Finding the share of Sc replaced by Lu that gives GdScO3 (Pnma) a set mean nearest-neighbour distance

The task: find the share of Sc replaced by Lu that gives GdScO3 (Pnma) a mean nearest-neighbour distance of 2.2197 Å, within 0.0040 Å. We calculate with PBE in the unnamed code. The runs exist for 0, 25, 50, 75 and 100 %, and for no other settings.

The first run, at 50 %, gives 2.1596 Å.

The result lies too low. A single run cannot show the trend. We test 0 % and get 2.1390 Å.

The last step goes the wrong way. We turn to 75 %, on the other side. It gives 2.1907 Å.

The change helps, but too little. The next run goes further, to 100 %, and yields 2.2223 Å.

This meets the target of 2.2197 Å. The search ends.